Matching a target minimum direct gap within crystals of space group R-3m

Goal: among 15 crystals of space group R-3m, one with a minimum direct gap of 3.49 eV, within 0.20 eV. Candidates run one by one with HSE03 in VASP. Geometries come from an earlier relaxation with PBEsol.

Candidates and their known mean atomic mass:

\begin{tabular}{lr}
\hline
candidate & mean atomic mass (u) \\
\hline
AlCuO2 & 31 \\
Cs4GaPCl12 & 59 \\
Cs4NbGaCl12 & 62 \\
KNa4AuSb2 & 71 \\
Pb7Se3S4 & 130 \\
ScOF & 27 \\
Ga3AlN4 & 37 \\
InCuO2 & 53 \\
ScInN2 & 47 \\
Pb4SeS3 & 125 \\
AgBiSe2 & 119 \\
LaOF & 58 \\
GaCuO2 & 41 \\
ScGaN2 & 36 \\
LuOF & 70 \\
\hline
\end{tabular}

Earlier results for crystals of space group R-3m show that those with a higher mean atomic mass mostly have a smaller minimum direct gap. This guides the choice.

Start with InCuO2. Its minimum direct gap is 2.36 eV. The result is too low, so ScGaN2 follows, its mean atomic mass lower at 36 u. Result 4.01 eV. The last two results, joined by a straight line, reach the target at a mean atomic mass of approximately 41 u. The next candidate is therefore GaCuO2 (41 u), giving 3.52 eV. This is the crystal sought, found after three runs.